Finding the biaxial strain in the (0001) plane that gives In4As3P (R3m) the wanted density

Our question is this: which biaxial strain in the (0001) plane brings the density of In4As3P (R3m) to 5.069 g/cm³, to within 0.020 g/cm³? To find out, we run calculations with PBEsol in VASP. The available settings are 0, +1.5, +3 and +4.5 %, and runs can only be done at these values.

For a start, we try +3 %, which gives 5.176 g/cm³.

Our result is too high, so we need to move the setting. We know that stretching a crystal usually lowers its density. That points us to +4.5 %, which gives 5.070 g/cm³.

That is close enough to the target of 5.069 g/cm³, so the search stops here after two runs.